Which of the crystals that contain selenium has the effective electron mass we need

I looked for one of 12 crystals that contain selenium with an effective electron mass of 0.35 mₑ within 0.05 mₑ, calculating the candidates one by one with HSE06+D3 in VASP 6.6.1. Earlier calculations already give us the band gap for every candidate, listed here:

```
candidate	structure	band gap (eV)
Bi6Te3Se4S2	P-1	1.537
HgSe	Pnma	2.054
H2SeC10O2F4	P-1	4.010
In2Sb2SeS	Pm	1.486
In4Sb4Se3S	Cm	1.454
GaSe	P-6m2	1.909
InBiSe3	R3m	1.319
PH2SeC8F3	P-1	2.128
SnSe2	P6_3mc	1.258
SeCO	R3m	5.303
Bi4Sb2Te3Se4S2	P-1	1.281
Sb6Te3Se4S2	P-1	1.166
```

I chose candidates with one trend in mind: in earlier results for crystals that contain selenium, those with a larger band gap tend to have a larger effective electron mass.

For PH2SeC8F3, the first candidate, the effective electron mass came out as 3.82 mₑ. Being above the target, this pointed towards a smaller band gap, so I took Sb6Te3Se4S2 next, with a band gap of 1.166 eV, and got 0.16 mₑ. A linear estimate based on the last two runs points to a band gap of about 1.216 eV, so I took SnSe2, whose band gap of 1.258 eV is the nearest remaining. It gave 0.32 mₑ. This crystal fits the target, so no further candidates needed checking.